Which of 10 crystals that contain ruthenium has a longitudinal speed of sound of 6.475 km/s, within 0.040 km/s? Candidates are calculated one at a time with LDA in SIESTA.

The following table gives the volume per atom of every candidate. These values come from earlier calculations.

```
candidate,structure,volume per atom (Å³)
Al6Ni2Ru,P-3m1,15.1
ZrRu,CsCl type,16.6
Nb3RuO8,Immm,11.2
AlRu2Mo,Heusler,13.7
IrRuO4,Cmmm,10.2
Ru2P,antifluorite,13.6
Ga2RhRu,Heusler,13.1
NiRu,P4/mmm,11.6
RuSi,P2_13,12.8
RuSb2,Pnnm,21.1
```

Earlier results for crystals that contain ruthenium show that those with a larger volume per atom mostly have a lower longitudinal speed of sound. This was used to guide the choice.

The search begins with Nb3RuO8, which gives 7.914 km/s. Because the result is too high, ZrRu is calculated next, as its volume per atom of 16.6 Å³ is larger. It gives 5.900 km/s. From the last two results, a linear estimate gives roughly 15.1 Å³ for the volume per atom. The candidate left that comes nearest is Al6Ni2Ru (15.1 Å³). It gives 6.405 km/s. A straight line through the last two results puts the target at a volume per atom of about 14.9 Å³. Of the crystals left, AlRu2Mo comes nearest, at 13.7 Å³, and gives 6.489 km/s. The result matches the target of 6.475 km/s, so this is the crystal sought. The search took four runs.